## Finding a wanted shear modulus among crystals that contain cadmium

Which of 10 crystals that contain cadmium has a shear modulus of 14.5 GPa, to within 1.0 GPa? We calculate the shear modulus one candidate at a time with PBE in the unnamed code.

Earlier calculations give the formation energy for every candidate, as listed here.

| candidate | formation energy (eV/atom) |
|---|---|
| HfCd2O4 (Pbam) | -2.021 |
| CdSn2Te2Se (P3m1) | -0.328 |
| CdCu3SeS3 (Amm2) | -0.223 |
| Cd2SeS (R-3m) | -0.495 |
| ZnCdGe2O6 (R3) | -1.459 |
| CaCdAg4I2N2 (I4/mmm) | 0.065 |
| MgCdSn2O6 (R3) | -1.723 |
| ZnCd3Se4 (P-43m) | -0.641 |
| Mg2Zn3CdSe3S3 (P31m) | -0.882 |
| BaMgCd4Sb4 (P2/m) | -0.325 |

Earlier work on crystals that contain cadmium shows that their shear moduli mostly fall as their formation energies grow, so the formation energy of a candidate is a fair guide to its shear modulus. We start with ZnCd3Se4, which gives 17.4 GPa. Too high, so we pick a higher formation energy. For Cd2SeS, with -0.495 eV/atom, we get 30.1 GPa. The rule of thumb fails for Cd2SeS, whose result lies further from the target. So the formation energy is only part of the story, and we go on. Since the value is too high, we move to CaCdAg4I2N2, which has a higher formation energy (0.065 eV/atom). The result is 14.2 GPa. So this is the crystal that matches the target of 14.5 GPa, and the search ends.